The aim is to set the biaxial strain in the (001) plane so that SnSiO4 (Cmmm) reaches a band gap of 4.0 eV, to within 0.1 eV. Calculations with HSE06@PBE in GPAW 26.7.0 are used for this. Structural relaxation was done first, with PBEsol, not with the method used for the values here. Only a fixed set of settings is allowed: -3, -2, -1 and 0 %.

The first run is at −2 %. It gives 4.4 eV. The result lies above the target, and one run gives no direction. So we also run at −1 %, which gives 4.2 eV. A straight line through the last two runs reaches the target at about 0.0 %. The nearest setting available is 0 %. It gives 4.0 eV. That is close enough to 4.0 eV. The search stops after three runs.